We wanted to find the strain along [001] under uniaxial stress at which the mean nearest-neighbour distance of Sr2NbAlO6 (P4/mmm) came to 2.075 Å, within 0.002 Å, and answered this with SevenNet-l3i5+D3(BJ) calculations in SevenNet 0.13.0. Only -2, -1, 0, +1 and +2 % were open to calculation, so the answer had to be chosen from among these values.

The first run, at 0 %, gave 2.089 Å. The result so far was too high. Since stretching a crystal usually moves its atoms apart, the next run used -2 %, which gave 2.072 Å. The target lay between the results at -2 % and 0 %, so the next run was made at -1 %, between the two. It gave 2.081 Å. No setting met the target. The results for -2 % and -1 %, two neighbouring settings, bracketed 2.075 Å, but both lay outside the tolerance. The nearest was -2 % at 2.072 Å, and linear interpolation between them put the target at roughly -1.7 %.